**Which biaxial strain in the (0001) plane gives TiCo6Si3Ge3 (P3m1) the density we want?**

At which biaxial strain in the (0001) plane does the density of TiCo6Si3Ge3 (P3m1) reach 7.302 g/cm³, to within 0.020 g/cm³? Calculations with PBE in VASP can answer that. Here the choice is restricted: a run can be set up at -3, -2, -1 and 0 %, but nowhere else.

To begin with, a calculation at 0 % yields 7.264 g/cm³. It is well established that stretching a crystal usually lowers its density. Given that the current value is too low, -1 % is the natural next choice, and it yields 7.369 g/cm³. No available setting hits the target. Between the neighbouring settings -1 % and 0 %, the results bracket 7.302 g/cm³ without either being close enough. Of the pair, 0 % comes nearest, at 7.264 g/cm³. Drawing a straight line between the two results suggests the target would be met at about -0.4 %.